For Co3NiSi8 (Pm-3m), the pressure is changed until the lattice parameter a comes to 5.33 Å, within 0.01 Å. Method: SevenNet-0. Program: SevenNet 0.13.0. Runs are available only at 0, 4, 8, 12 and 16 GPa.

The search starts at 8 GPa. The result is 5.29 Å. The value so far is too low. Since pressure usually shortens the lattice parameters, the next setting is 0 GPa. It gives 5.38 Å.

A linear estimate from the last two runs puts the target at about 4.4 GPa. The next run is at 4 GPa, the nearest setting. Result: 5.33 Å. That is close enough to 5.33 Å. Search done after three runs.